## Hunting for a particular mean nearest-neighbour distance among crystals of three elements

Among 12 crystals of three elements, is there one whose mean nearest-neighbour distance comes to 2.408 Å, within 0.040 Å? The mean nearest-neighbour distance of each candidate is worked out in turn, using LDA in VASP 6.6.1. For every candidate, the mean atomic mass is known in advance:

\begin{tabular}{lrr}
\hline
candidate & structure & mean atomic mass (u) \\
\hline
NiCuRu2 & P3m1 & 81 \\
HfTiC2 & R3m & 63 \\
Hg5TeSe4 & I-4m2 & 145 \\
ZnCr2Se4 & spinel & 69 \\
Al3Ru3W2 & P-6m2 & 94 \\
SrPtAs & P6\_3/mmc & 119 \\
Mg3Zr3Tl2 & Amm2 & 94 \\
In2PTe & Ama2 & 97 \\
TiSi2C3 & I-4m2 & 23 \\
Fe3Ni2Au3 & P2/m & 109 \\
AsPTe3 & P2/m & 98 \\
La2ScNb & Pmm2 & 104 \\
\hline
\end{tabular}

Looking at earlier results for crystals of three elements, a higher mean atomic mass generally comes with a larger mean nearest-neighbour distance. This trend, limited to crystals of three elements, shapes the search.

We start with TiSi2C3, which gives 1.905 Å. Too low, so we turn to a higher mean atomic mass, choosing HfTiC2 (63 u), which gives 2.043 Å. To bring the value up, the next choice has a higher mean atomic mass: Al3Ru3W2, at 94 u, giving 2.642 Å. Joining the last two results with a straight line gives a mean atomic mass of about 82 u for the target, and among the remaining crystals NiCuRu2 (81 u) lies nearest. Its result is 2.492 Å. From the last two results, the linear estimate is a mean atomic mass of about 74 u. ZnCr2Se4 comes nearest among those not yet tried, with 69 u, and gives 2.429 Å. With that result, the search has found its crystal, after five runs.